The aim is to find, among 14 crystals of three elements, a crystal whose band gap is 3.3 eV to within 0.2 eV. Candidates are calculated one after another using PW91 in ABINIT 10.8.3. All calculations start from geometries previously relaxed with PBE.

The candidates and their mean atomic mass, which is already known, are given below.

```
candidate     structure  mean atomic mass (u)
Y2Si2O7            C2/m                 31.45
YPtBi      half-Heusler                164.32
Mg2Zn3S5            R3m                 40.51
TaVO4              Cmmm                 49.31
Cs6I4O             R-3c                120.10
AlInO3              R3c                 37.96
Zr2Al3C4       P6_3/mmc                 34.60
Sc2Si2O7           C2/m                 23.46
Zr2GeO6              C2                 39.01
RbLuSe2            R-3m                104.59
B4SbAs3           P-43m                 48.72
ZrPtSi             Pnma                104.80
TiSiO4             Pmma                 23.32
GeSnO4             Cmmm                 42.56
```

Previous calculations on crystals of three elements show that a smaller band gap is mostly found together with a higher mean atomic mass. The next candidate is chosen with this in mind. The first candidate is Cs6I4O, with a band gap of 1.9 eV. The last value being too low, RbLuSe2 follows, with a lower mean atomic mass of 104.59 u. It returns 2.0 eV. The result is too low, so a crystal with a lower mean atomic mass is taken next: TaVO4, with a mean atomic mass of 49.31 u. It gives 0.0 eV. The value for TaVO4 runs counter to the rule of thumb, moving away from the target. Mean atomic mass is therefore not the sole guide, and further candidates are considered. Since the value falls short of the target, the next candidate has a lower mean atomic mass. This is TiSiO4 (23.32 u), which yields 3.3 eV. This candidate satisfies the target within the tolerance, which completes the search after four runs.